# A wanted density among crystals that contain selenium

Question: which of 12 crystals that contain selenium reaches a density of 4.9 g/cm³, within 0.2 g/cm³? I answer it one calculation at a time, with PET-OMat-S in UPET.

Known mean atomic mass for all candidates:

| candidate | mean atomic mass (u) |
|---|---|
| KYSe2 (R-3m) | 71 |
| CoSe2 (Pnnm) | 72 |
| TlCu2Se2 (I4/mmm) | 98 |
| Ge2SeS (P4/mmm) | 64 |
| HgSnSe (Cmme) | 133 |
| Rb4MoSe2S2 (Cmm2) | 73 |
| Zn3Cd3Te5Se (Cm) | 104 |
| Na3BSe3 (C2/c) | 45 |
| Cd4SeS3 (Amm2) | 78 |
| Ag4TeSe (Pc) | 106 |
| In4TeSe2S (Cm) | 97 |
| Zn2CdHgSe4 (P3m1) | 95 |

Previous results for crystals that contain selenium link mean atomic mass and density. Those with a higher mean atomic mass mostly have a higher density, and I choose on that basis. I start with CoSe2. Its density comes out at 6.9 g/cm³. The result is above the target, so the next pick has a lower mean atomic mass. That is Ge2SeS, with 64 u, and it gives 4.9 g/cm³. This crystal meets the target. Done after two runs.